# Finding the biaxial strain in the (0001) plane that gives Al4Ni3Cu (R-3m) the wanted strain normal to the plane

I want to find the biaxial strain in the (0001) plane at which Al4Ni3Cu (R-3m) has a strain normal to the plane of -1.54 %, to within 0.20 %. The runs use SevenNet-l3i5 in SevenNet. For reference, the settings that can be run are -2, -1, +1 and +2 %. Values in between cannot be computed directly.

I start at -1 %, which gives 0.85 %. The value so far is too high. Since a crystal that is stretched in a plane usually gets thinner across it, the next run moves to +1 %, which gives -0.75 %. A straight line through the last two runs reaches the target at about +2.0 %. The nearest available setting is +2 %, which gives -1.41 %. That is close enough to the target of -1.54 %, and the search stops after three runs.

Below is the full list of these runs, in the order in which they were run.

```
strain (%)  normal strain (%)
-1                       0.85
1                       -0.75
2                       -1.41
```